## Setting the biaxial strain in the (001) plane to obtain a target volume per atom for KMgF3 (cubic perovskite)

Our question concerns KMgF3 (cubic perovskite): what biaxial strain in the (001) plane brings its volume per atom to 13.168 Å³, give or take 0.020 Å³? To find out, we run PBEsol calculations in GPAW. The calculations in this exercise can only be run at the following settings: 0, +0.8, +1.6 and +2.4 %.

A first run at +0.8 % gives a value of 12.867 Å³. Our current result is too low, and we know that stretching a crystal usually gives it more volume. This tells us which side of the range to search, and the next run, with +1.6 %, gives 13.017 Å³.

The linear estimate based on the last two runs is about +2.41 %. Since +2.4 % is the nearest setting we have, we run there and find 13.170 Å³. The result is within the accepted tolerance, so we can stop.